For MgO (rock salt), we search for the thickness of a film with (110) faces that brings the electron affinity to 2.07 eV, accepting any result within 0.01 eV. All runs use PBE0@PBE in GPAW. The atomic positions and cell shapes had already been relaxed with PBE, not with the method used for these calculations. Runs are available at 6, 7.5, 9 and 10.5 Å and at no other settings.

The search opens with a run at 6 Å, which gives 2.20 eV. With the first run at a limit of the range and its value too high, the remaining choices all lie on one side. The run at 7.5 Å yields 2.18 eV.

The last step went the right way but not far enough, so the next run is at 10.5 Å, further on. It gives 2.04 eV. Between 7.5 Å and 10.5 Å the result crosses the target, so the next run is at 9 Å. It gives 2.07 eV. That is within the tolerance, and the search stops here, after four runs in total.